Finding the pressure at which SiSn (wurtzite) reaches a target mean nearest-neighbour distance

For SiSn (wurtzite), which pressure brings the mean nearest-neighbour distance to 2.6199 Å? We accept a result within 0.0030 Å. Calculations are done with LAK, using VASP. Only 0, 1, 2 and 4 GPa can be used as settings.

Starting at 0 GPa gives 2.6381 Å.

We try 2 GPa next, because the value is too high and pressure usually brings the atoms closer together. The run gives 2.6118 Å.

Draw a straight line through the last two points. It hits the target near 1.4 GPa. The next run is at 1 GPa and gives 2.6247 Å.

We stop here with no setting found. The results for 1 GPa and 2 GPa lie on either side of 2.6199 Å, and no setting lies between them. Both miss the tolerance. The closest result is 2.6247 Å, from 1 GPa. The target would be reached at about 1.4 GPa on a straight line.

Below are all the runs from above. They appear in the order in which they were made.

| pressure (GPa) | mean nearest-neighbour distance (Å) |
|---|---|
| 0 | 2.6381 |
| 2 | 2.6118 |
| 1 | 2.6247 |